# A wanted ionisation energy for SiO2 (rutile), reached by changing the thickness of a film with (100) faces

Search over thickness of a film with (100) faces for SiO2 (rutile). Target ionisation energy: 8.54 eV within 0.01 eV. Each run is a PBEsol calculation in Quantum ESPRESSO. The input structures had been relaxed with PBE first. The available settings are 6.4, 8.5, 10.6 and 12.7 Å. No others can be run.

At 10.6 Å, the first calculation gives 8.57 eV. Above target. With one point the trend is unknown, so 6.4 Å is tried next. Result: 8.73 eV. The value moved away from the target. 12.7 Å, on the other side, gives 8.54 eV. The target was 8.54 eV. This result is within the tolerance. No further runs are needed.